**Target density: a search over crystals that contain fluorine**

Calculations with r2SCAN+rVV10 in the unnamed code are run on 9 crystals that contain fluorine, one after the other, until one has a density of 3.02 g/cm³ within 0.10 g/cm³. The mean atomic mass of each candidate is already known. It is listed below.

```json
[
  {"candidate": "RhAsF6", "structure": "P4/mmm", "mean atomic mass (u)": 36.48},
  {"candidate": "NaF", "structure": "P6_3/mmc", "mean atomic mass (u)": 20.99},
  {"candidate": "ZnF2", "structure": "CdCl2 type", "mean atomic mass (u)": 34.46},
  {"candidate": "KF", "structure": "CsCl type", "mean atomic mass (u)": 29.05},
  {"candidate": "AuBF4", "structure": "P4/mmm", "mean atomic mass (u)": 47.30},
  {"candidate": "HF", "structure": "rock salt", "mean atomic mass (u)": 10.00},
  {"candidate": "OF2", "structure": "fluorite", "mean atomic mass (u)": 18.00},
  {"candidate": "CuF2", "structure": "CdCl2 type", "mean atomic mass (u)": 33.85},
  {"candidate": "ZnBF5", "structure": "P4/mmm", "mean atomic mass (u)": 24.45}
]
```

For crystals that contain fluorine, a higher mean atomic mass mostly goes with a higher density. The choice of candidate follows this.

The search begins with ZnBF5. The calculated density is 4.56 g/cm³. To bring the value down, a crystal with a lower mean atomic mass is chosen. This is OF2 (18.00 u), which gives 3.11 g/cm³. This is the crystal sought. The search ends after two runs.